The change in volume per atom of ZnAg2SnS4 (I-42m) is to be brought to -4.3 %, within 0.3 %, by adjusting the pressure. Each run is a PET-OMAD-S calculation in UPET 0.3.1. The settings open to calculation are restricted to 1.5, 3, 4.5 and 6 GPa.

The initial run is made at 4.5 GPa and gives -6.0 %. The result lies below the target. To learn which way to go, a second calculation is made at 6 GPa, giving -7.6 %.

A linear estimate from the last two results places the target near 2.9 GPa. The closest setting that can be used is 3 GPa, which yields -4.2 %. That result lies within the tolerance, and the search is complete.